Band gap among crystals of space group P-42m that contain oxygen

Which of 8 crystals of space group P-42m that contain oxygen has a band gap of 3.28 eV, within 0.10 eV? Candidates are calculated one after another with LDA in GPAW. All structures were first relaxed with r2SCAN.

For every candidate the mean atomic mass is already available:

| candidate | mean atomic mass (u) |
|---|---|
| ZrHf2TiO8 | 52 |
| Ba3CaZr4O12 | 50 |
| ZrHf2GeO8 | 54 |
| BaCa3Zr4O12 | 41 |
| ZrHf2SiO8 | 50 |
| ZrHf2NbO8 | 56 |
| ZrHf2MoO8 | 56 |
| HfSn3O8 | 55 |

In earlier results for crystals of space group P-42m that contain oxygen, crystals whose mean atomic mass is higher mostly had a smaller band gap. The search follows this rule within the family. BaCa3Zr4O12 comes first. Its band gap is 3.67 eV. Since the result exceeds the target, Ba3CaZr4O12 follows, its mean atomic mass being higher at 50 u. The result is 3.34 eV. Here the crystal that was looked for is found, and no further candidates are needed.